# Searching among crystals of two elements for a crystal with a target elastic constant C44

This experiment searches 11 crystals of two elements for an elastic constant C44 of 60 GPa, allowing 6 GPa either way. Each candidate is calculated separately with PBEsol, using GPAW 26.7.0.

Before the search starts, the mean nearest-neighbour distance of the candidates is already available from earlier calculations. The values are collected here.

| candidate | structure | mean nearest-neighbour distance (Å) |
|---|---|---|
| ZnO | rock salt | 2.133 |
| AlRu | CsCl type | 2.581 |
| ZrZn2 | cubic Laves | 2.720 |
| TaP | WC type | 2.521 |
| Ba3Ge2 | P4_32_12 | 3.058 |
| MoB2 | P6/mmm | 1.959 |
| NaBr | rock salt | 2.964 |
| GeO2 | P4_2/mnm | 1.890 |
| GaNi3 | Cu3Au type | 2.501 |
| Ga12Mo | Im-3 | 2.747 |
| CuS | wurtzite | 2.220 |

Among crystals of two elements, a larger mean nearest-neighbour distance has mostly gone together with a lower elastic constant C44 in earlier results. The search uses this as a guide.

1. Candidate 1 is AlRu, giving 136 GPa.
2. The result lies above the target, which points to a larger mean nearest-neighbour distance. The next candidate is Ba3Ge2, with 3.058 Å, and it gives 22 GPa.
3. From the last two points, a straight line suggests a mean nearest-neighbour distance of about 2.899 Å. Among those left, NaBr is closest at 2.964 Å. Its result is 9 GPa.
4. This runs against the rule of thumb: the result for NaBr lies further from the target. The mean nearest-neighbour distance is therefore not the only thing that matters, and the search proceeds. Because the last result falls short of the target, ZrZn2 is taken next for its smaller mean nearest-neighbour distance of 2.720 Å. Its result is 60 GPa.

This crystal is the one that was looked for, so the search ends here.